Our question concerns MoSi2C3 (P3m1): for which biaxial strain in the (0001) plane is its volume per atom equal to 11.350 Å³, within a tolerance of 0.010 Å³? We answer it by calculation, using SIESTA 5.4.2 with WC. It should be kept in mind that runs are possible at 0, +0.5, +1 and +1.5 % and at no other settings.

At 0 %, the calculated value is 11.266 Å³. The value so far is too low. We know that stretching a crystal usually gives it more volume, so the next setting to try is +1 %. It gives 11.442 Å³. Assuming a straight line through the two most recent points, we expect the target at about +0.48 %. The run at +0.5 %, the nearest available setting, gives 11.355 Å³. This is within the tolerance of the target, so the search ends here after three runs.